The question is which of 11 films that contain magnesium has a surface energy of 0.430 J/m², within 0.050 J/m². We calculate the surface energy for one candidate at a time, with MACE-MPA-0 in MACE 0.3.16.

We begin from values obtained in earlier calculations. The mean nearest-neighbour distance of each candidate is shown below.

```
candidate           crystal structure    film  mean nearest-neighbour distance (Å)
Mg3Zn2CdTe6(10-10)               P31m  20.1 Å                               2.7239
Sr2MgWO6(100)                    I4/m   8.3 Å                               2.0205
Mg2SiO4(010)                     Pbam   4.4 Å                               1.8290
MgIn(110)                      P4/mmm   6.9 Å                               3.1611
MgZn3O4(010)                     Amm2   3.9 Å                               1.9606
Mg2ZnCdO4(11-20)                 P3m1   8.3 Å                               1.9810
MgSe(110)                 zinc blende   6.3 Å                               2.5335
YMgTl(10-10)                    P-62m  19.6 Å                               3.0195
MgHg2(100)                     I4/mmm   3.9 Å                               2.9950
Mg2ZnPd(110)                  Heusler   4.6 Å                               2.7396
MgPb(001)                        Pmma  16.0 Å                               3.2200
```

Among films that contain magnesium, a larger mean nearest-neighbour distance mostly goes with a lower surface energy, as earlier results show. We use this to choose which candidate to calculate.

For Mg2ZnCdO4(11-20), the first candidate, the surface energy is 0.959 J/m². We are above the target and go to a larger mean nearest-neighbour distance: the calculation for MgSe(110), with a mean nearest-neighbour distance of 2.5335 Å, yields 0.467 J/m². The search is complete: this is the crystal we were after, found after two runs.